We now seek, among 12 crystals of space group R3m, a crystal with a maximum zone-centre phonon frequency without LO shift of 488.7 cm⁻¹, allowing 20.0 cm⁻¹. The maximum zone-centre phonon frequency without LO shift is obtained with MACE-MPA-0 in MACE for one candidate after another. We begin from the volume per atom of the candidates, available from earlier calculations and listed below.

| candidate | volume per atom (Å³) |
|---|---|
| YInSeO | 23.462 |
| KAgO | 20.717 |
| HfSi7C8 | 11.241 |
| AlBiSbAs | 25.887 |
| BaZrO2 | 19.870 |
| TaCuWMo3 | 15.783 |
| Zn4Te2SeS | 25.934 |
| ZrTaSiN | 14.661 |
| Ga2BiSb | 31.241 |
| Co2Ni2IrSi10 | 13.636 |
| YSc2AlN4 | 11.507 |
| LaLuBiSb | 32.492 |

In earlier results for crystals of space group R3m, the crystals whose volume per atom is larger mostly have a maximum zone-centre phonon frequency without LO shift that is lower. This trend guides the choice.

For YInSeO, the first candidate, the calculation gives a maximum zone-centre phonon frequency without LO shift of 344.0 cm⁻¹.

The value falls short, so we pick BaZrO2, whose volume per atom is smaller at 19.870 Å³. It yields 498.6 cm⁻¹.

Its result lies within the tolerance of the target, so this is the crystal sought, found after two runs.